## Finding the share of Zn replaced by Mg at which Zn (hcp) reaches a target density of states near the Fermi level

At which share of Zn replaced by Mg does the density of states near the Fermi level of Zn (hcp) come to 0.24 states/eV per atom, within 0.01 states/eV per atom? Calculations with PBEsol, run in GPAW, are used to settle this. The available settings are 0, 33.3, 50, 83.3 and 100 %, and runs at any other setting are not possible.

A first calculation at 100 % yields 0.40 states/eV per atom. With the starting setting at the edge of what is available and its result above the target, the search can only proceed in one direction. It moves to 50 %, where the calculation returns 0.29 states/eV per atom. A linear estimate based on the last two runs gives about 27 %, and the run at the nearest available setting, 33.3 %, results in 0.28 states/eV per atom. The last step moved the value in the right direction but not far enough, so the next run goes further, to 0 %, and gives 0.21 states/eV per atom. The settings 0 % and 33.3 % are neighbours among those available, and the target of 0.24 states/eV per atom lies between their results, yet neither result falls within the tolerance. The closest is 0 %, with 0.21 states/eV per atom. A straight line between the two results reaches the target at about 14 %.